Target volume per atom of YNi2Si2 (I4/mmm): determination of the strain along [001] under uniaxial stress

The strain along [001] under uniaxial stress is sought at which YNi2Si2 (I4/mmm) has a volume per atom of 14.963 Å³ within 0.008 Å³. Each run is a PET-OMat-S calculation in UPET 0.3.1. The choice of setting is restricted to -2, -1, 0, +1 and +2 %.

A first run at 0 % yields 14.938 Å³.

The current value is too low. It is known that stretching a crystal usually gives it more volume, so the search moves to +1 % and obtains 14.979 Å³.

No setting meets the tolerance. The target 14.963 Å³ lies between the results for 0 % and +1 %, but neither is close enough. The nearest is +1 %, with 14.979 Å³. Linear interpolation reaches the target at about +0.6 %.